For CdSn3Se2S2 (R-3m), which biaxial strain in the (0001) plane brings the mean nearest-neighbour distance to 2.8378 Å, within 0.0009 Å? We calculate it with LDA, using Quantum ESPRESSO. The settings we can actually compute are -1, -0.5, 0, +0.5 and +1 %, and no others.

At +1 % the result is 2.8399 Å. The value so far is too high. Since stretching a crystal usually moves its atoms apart, the next setting to try is 0 %, and it gives 2.8312 Å. With the target between 0 % and +1 %, we pick +0.5 % in the middle range and get 2.8354 Å. The target 2.8378 Å falls between the results for +0.5 % and +1 %, which sit next to each other in the list of settings. Both miss the tolerance. The best we can do is +1 %, with 2.8399 Å. Interpolating linearly, the target would be hit at about +0.77 %.